For Cs4Au6S5 (P31m), the volume per atom depends on the pressure. Runs with PET-MAD-S 1.6 in UPET 0.3.1 are used to find where it equals 32.04 Å³, within 0.20 Å³. The settings open to calculation are 0, 0.5, 1 and 2 GPa.

The search starts at 0 GPa, where the value is 33.16 Å³. The current value is too high. Since pressure lowers the volume per atom, the setting should move accordingly. The next run uses 0.5 GPa. Its value is 32.06 Å³. The result falls within the tolerance around the target. The search is complete after two runs.